Search among 12 crystals that contain iron for a transverse speed of sound of 5.27 km/s, within 0.09 km/s. Each transverse speed of sound is calculated separately, with PBEsol in VASP.

For each candidate the mean atomic mass is available in advance:

```
candidate,mean atomic mass (u)
Fe2SbTe (P-6m2),90.26
Ca2FeH6 (Fm-3m),15.78
FeAs2 (Pnnm),68.56
HfVFe2 (Heusler),85.28
Fe2SeS3 (Pm),47.81
FeS2 (Pnnm),39.99
Mn2FeNi (P4/mmm),56.10
FeNi (P4/mmm),57.27
TiInFeCo (F-43m),69.37
Sc2Fe (I4/mcm),48.59
Fe3NiN (Pm-3m),48.05
Fe2CoGe (F-43m),60.81
```

In crystals that contain iron, the transverse speed of sound is mostly lower where the mean atomic mass is higher. Earlier results show this, and we use it to choose.

1. For Fe2SeS3, the first candidate, the calculation gives 4.67 km/s.
2. The value falls short. The choice moves to a lower mean atomic mass: FeS2, at 39.99 u. It gives 5.22 km/s.

That is close enough to 5.27 km/s. This crystal is the answer.